### Screening crystals of space group Immm for a target maximum atomic spin moment

There are 12 crystals of space group Immm. We need one with a maximum atomic spin moment of 1.9 μB within 0.2 μB. Each candidate is run separately with PBE+U in VASP. Earlier runs already give the volume per atom for all candidates. See the table.

```
candidate     volume per atom (Å³)
Gd3Ga5Ni2Ge4                 18.57
Ba2GdZnHg10                  27.91
LaGd2Ni4P4                   16.46
EuAl4Ga2Pt6                  16.91
MnZn2O3                      10.60
BaSrMn4O8                    14.41
Eu2Mn3O5                     14.02
Mg2CoO3                       9.63
GdFe6Os4Mo2                  14.90
SrCaMn4O8                    13.57
GdY2Zn4Sn4                   23.00
Zn2Ni11O13                    9.50
```

Earlier results for crystals of space group Immm show that a larger volume per atom mostly goes with a larger maximum atomic spin moment. This guides the choice.

Run 1 is MnZn2O3. The maximum atomic spin moment comes out at 4.6 μB.

The result is above target. We move to a smaller volume per atom and pick Zn2Ni11O13 (9.50 Å³). Result: 1.8 μB.

This is the crystal in question, and the search is done.